Calculations with PBE in GPAW locate the thickness of a film with (100) faces at which the electron affinity of SnO2 (rutile) comes to 6.50 eV, accepting a deviation of 0.02 eV. We compute this quantity only at 4.8, 7.2, 9.6 and 12 Å.

Starting at 4.8 Å, we obtain a value of 6.22 eV. Because the first run sits at an extreme setting and its value falls short of the target, every remaining candidate lies on one side. The next run uses 9.6 Å and yields 6.51 eV. With this value inside the tolerance around the target of 6.50 eV, the search concludes.